The aim of this part of the work was to locate the biaxial strain in the plane normal to [001] for which the shortest interatomic distance of Sn (diamond) equals 2.830 Å within a tolerance of 0.002 Å. The calculations were carried out with LDA in the unnamed plane-wave code. Since runs are possible only at -2, -1.5, -1, 0, +1.5, +2.5 and +3 %, the answer is restricted to these values.

An initial calculation at 0 % yields 2.804 Å. It is known that stretching a crystal usually moves its atoms apart. As the current result was too low, this pointed to +3 % as the next setting, and the run there gave 2.831 Å. This value lies within the tolerance, so the search was complete after two runs. An interpolation between the calculated points places the exact value of 2.830 Å at approximately +2.889 %.